**Reaching a chosen volume per atom in TaW2Mo (P2/m) by adjusting biaxial strain in the (001) plane**

The question here concerns TaW2Mo (P2/m): what biaxial strain in the (001) plane brings its volume per atom to 16.734 Å³, give or take 0.020 Å³? Calculations with MACE-MPA-0, carried out in MACE 0.3.16, provide the answer. Runs can be made at 0, +0.75, +1.5 and +2.25 %, but not at values in between or beyond these.

We begin at 0 %, where the calculation yields 16.487 Å³. The result up to this point is too low. It is known that stretching a crystal usually gives it more volume, so the setting has to be shifted accordingly, and with +0.75 % the calculation gives 16.610 Å³. A linear estimate from the last two runs places the target at roughly +1.51 %, so the next run is at the nearest available setting, +1.5 %. It gives 16.738 Å³. That is within the tolerance around the target of 16.734 Å³, which brings the search to an end.